### Adjustment of the volume per atom of Ni (fcc) by biaxial strain in the (110) plane

This entry records the search for the biaxial strain in the (110) plane at which the volume per atom of Ni (fcc) reaches 10.628 Å³, within 0.010 Å³. Each run is a PBEsol calculation performed in GPAW 26.7.0. Calculations are available only at the following settings: 0, +0.5, +1 and +1.5 %.

A first calculation at 0 % returns 10.413 Å³. So far the result is too low. It is known that stretching a crystal usually gives it more volume. The search therefore moves to +1 %, which yields 10.550 Å³.

Linear estimation from the two latest results suggests a setting of about +1.57 %. The nearest one available, +1.5 %, returns 10.622 Å³. This is close enough to the target of 10.628 Å³ to satisfy the tolerance. The search therefore ends, having required three runs.